Among 12 crystals that contain aluminium, one with a minimum direct gap of 2.1 eV to within 0.1 eV is sought. Each candidate in turn is calculated with PBEsol in VASP.

Previous calculations provide the mean nearest-neighbour distance for all candidates.

```
candidate,mean nearest-neighbour distance (Å)
ZrZnAl2N4 (Pm),1.9237
LaAlSe3 (I-4m2),2.6318
Al2Ga2SiO8 (Cm),1.7971
NbAlSiGeO8 (I-4m2),1.7351
AlGaIn2O6 (P-6m2),1.9639
AlInP2 (I-42d),2.4125
Al2InSb3 (I-4m2),2.6997
AlBAs2 (Cm),2.1770
Al8Sb6AsP (Amm2),2.5435
Al4In4Sb5As3 (Pmm2),2.6246
AlGaS3 (R32),2.3794
ZnAl4CdSe8 (C2),2.4234
```

Earlier results for crystals that contain aluminium show that those with a larger mean nearest-neighbour distance mostly have a smaller minimum direct gap. This relation guides the choice among the candidates.

1. First, LaAlSe3 is calculated. Its minimum direct gap comes out as 0.2 eV.
2. This is too low, so a crystal with a smaller mean nearest-neighbour distance comes next: AlBAs2, with a mean nearest-neighbour distance of 2.1770 Å. It gives 0.8 eV.
3. Too low a result calls for a smaller mean nearest-neighbour distance. The choice falls on Al2Ga2SiO8, whose mean nearest-neighbour distance is 1.7971 Å, and it gives 3.4 eV.
4. A straight line through the last two results suggests a mean nearest-neighbour distance near 1.9870 Å. AlGaIn2O6, at 1.9639 Å, is the nearest remaining candidate and yields 2.1 eV.

This crystal is therefore the one sought, and the search ends.